For Si2Ge3SnN8 (Pm), the band gap is to be brought to 3.383 eV, within 0.030 eV, by choice of biaxial strain in the (001) plane. Each run is a calculation with mBJ in VASP. Before these calculations, the structures were relaxed with r2SCAN. Only the following settings are available for calculation: 0, +1.2, +2.4 and +3.6 %.

At 0 %, the first run yields 3.547 eV.
The first run lies at a limit of the range, and its result is too high. Only one direction is left. The run at +2.4 % gives 3.316 eV.
From the last two runs, a straight line puts the target near +1.7 %. Taking the closest setting, +1.2 %, gives 3.478 eV.
Result: no setting is within the tolerance. The target 3.383 eV is bracketed by the neighbours +1.2 % and +2.4 %, but both miss it. Closest: +2.4 %, with 3.316 eV. Linear estimate for the target: about +1.9 %.